The biaxial strain in the (001) plane is sought at which BaCaF4 (P4/mmm) has a mean nearest-neighbour distance of 2.510 Å (tolerance 0.002 Å). Runs are done with r2SCAN in GPAW 26.7.0. Calculations are restricted to the settings 0, +1, +2 and +3 %.

Starting at 0 %, the result is 2.470 Å.

Status: the value is too low. It is known that stretching a crystal usually moves its atoms apart. Setting +2 % lies on the side this indicates, and its result is 2.496 Å.

Fitting a straight line to the last two results puts the target near +3.1 %. A run at +3 %, the nearest available setting, yields 2.509 Å.

The search ends here, since the result is close enough to the target. Total: three runs.